Search among 8 crystals of space group I-42d for a transverse speed of sound of 2.10 km/s, tolerance 0.06 km/s. Each candidate run separately with PET-OMat-S in UPET.

The table lists the mean nearest-neighbour distance for each candidate. These values come from earlier calculations.

| candidate | mean nearest-neighbour distance (Å) |
|---|---|
| AgGaS2 | 2.3785 |
| LiAlTe2 | 2.6824 |
| ZnGeSb2 | 2.6715 |
| ZnGeN2 | 1.9283 |
| MgSiAs2 | 2.4488 |
| ZnGeP2 | 2.3624 |
| ZnGeAs2 | 2.4821 |
| Zn2TeSe | 2.5440 |

We pick using a trend seen before in crystals of space group I-42d. Those with a larger mean nearest-neighbour distance mostly have a lower transverse speed of sound. The trend is not assumed beyond crystals of space group I-42d.

First calculation, MgSiAs2: 2.89 km/s. The value is too high. With a larger mean nearest-neighbour distance of 2.6824 Å, LiAlTe2 is next and gives 1.85 km/s. Linear estimate: mean nearest-neighbour distance near 2.6262 Å. Nearest remaining candidate is ZnGeSb2, at 2.6715 Å. Got 1.98 km/s. This is below the target, so a crystal with a smaller mean nearest-neighbour distance is next: Zn2TeSe, with 2.5440 Å. It gives 2.11 km/s. So this crystal meets the target of 2.10 km/s. Search finished after four runs.